**Identification of a crystal with a target ionisation energy among films with (010) faces that contain sulfur**

Among 12 films with (010) faces that contain sulfur, one is to be found whose ionisation energy equals 6.3 eV within a tolerance of 0.1 eV. The candidates are calculated one after another, with LDA in VASP. The calculations were performed on structures previously relaxed with PBEsol. For each candidate, the band gap has been calculated previously. These values are collected in the table.

```
candidate        crystal structure    film  band gap (eV)
Ge5Te2Se2S(010)                 Cm   8.0 Å            0.5
Ge3TeSeS(010)                   Cm   5.9 Å            0.5
LiGaS2(010)                 Pna2_1  15.8 Å            2.8
Ge2TeS(010)                     Cm   9.9 Å            0.5
Pb3SeS2(010)                  Immm   9.0 Å            0.7
Pb5SeS4(010)                  Immm   8.9 Å            0.7
AlAgSeS(010)                    Cc   4.1 Å            2.5
Cu2GeS3(010)                    Cc  16.7 Å            0.4
PbSO3(010)                  P2_1/m  10.6 Å            3.0
SnS(010)                      Pnma   8.0 Å            1.0
GePbSeS(010)                Pmn2_1  11.5 Å            0.6
Na2SO4(010)                   Fddd  12.2 Å            4.3
```

Earlier results for films with (010) faces that contain sulfur show that those with a larger band gap mostly have a higher ionisation energy. This is used to guide the choice of the next candidate.

For Cu2GeS3(010), taken first, the ionisation energy comes out as 5.3 eV. Since the result falls short of the target, the next candidate should have a larger band gap. AlAgSeS(010) is chosen (2.5 eV), and 6.3 eV is obtained. The crystal sought has thus been found, after two runs.